We look for the pressure at which MnNi (CsCl type) has a product of resistivity and mean free path of 7.423 ×10⁻¹⁶ Ω m² (to within 0.040 ×10⁻¹⁶ Ω m²), using PBEsol in VASP. Runs can be performed at 0, 5, 10, 15 and 20 GPa, but not at any intermediate setting.

Our first run is at 10 GPa and gives 7.202 ×10⁻¹⁶ Ω m². That is below the target. A second run, at 0 GPa, gives 7.678 ×10⁻¹⁶ Ω m² and shows the direction. Drawing a straight line through the latest two points puts the target near 5.4 GPa. At 5 GPa, the closest setting, the result is 7.449 ×10⁻¹⁶ Ω m². That result meets the target of 7.423 ×10⁻¹⁶ Ω m² within the tolerance, and we stop after three runs.